For Ru (hcp), the pressure is adjusted until the density comes to 12.545 g/cm³, within 0.020 g/cm³. The density is calculated with r2SCAN in the unnamed plane-wave code. Runs are available only at 0, 2.5, 5, 7.5 and 10 GPa.

The first setting is 7.5 GPa. It gives 12.708 g/cm³. So far the result is too high. Because pressure raises the density, the search moved to 2.5 GPa. That run gave 12.534 g/cm³. This value lies close enough to the target of 12.545 g/cm³. The search is complete.